Goal: a volume per atom of 23.493 Å³ (tolerance 0.500 Å³) among 15 crystals of space group Cm that contain phosphorus. Method: MACE-MPA-0 in MACE, one candidate per run.

Below, each candidate is shown with its mean atomic mass, known in advance.

| candidate | mean atomic mass (u) |
|---|---|
| Al2Ga2As2PN | 48.53 |
| Ga8As7P | 69.58 |
| AlIn2As2P | 72.91 |
| Al4In3As6P | 66.64 |
| Al2InAsP2 | 50.94 |
| Al4GaAsP4 | 37.65 |
| Al4In2As5P | 61.93 |
| Ga2In4AsP5 | 69.04 |
| Ga3SbPN | 62.65 |
| GaInAsP | 72.61 |
| In6As5P | 91.21 |
| GaIn4As2P3 | 77.18 |
| Fe3NiP4 | 43.77 |
| Ga3InP4 | 55.99 |
| Al3Ga4P3N4 | 36.34 |

Earlier results for crystals of space group Cm that contain phosphorus show that those with a higher mean atomic mass mostly have a larger volume per atom. I use this to guide the choice. I started with Al4In3As6P and obtained 25.381 Å³. To bring the value down, I picked Al4In2As5P, with a lower mean atomic mass (61.93 u), and got 24.813 Å³. By a linear estimate from the last two results, the target corresponds to a mean atomic mass near 50.98 u. The closest candidate left is Al2InAsP2, at 50.94 u. It gave 23.322 Å³. This is the crystal the search was meant to find, and no further candidates need checking.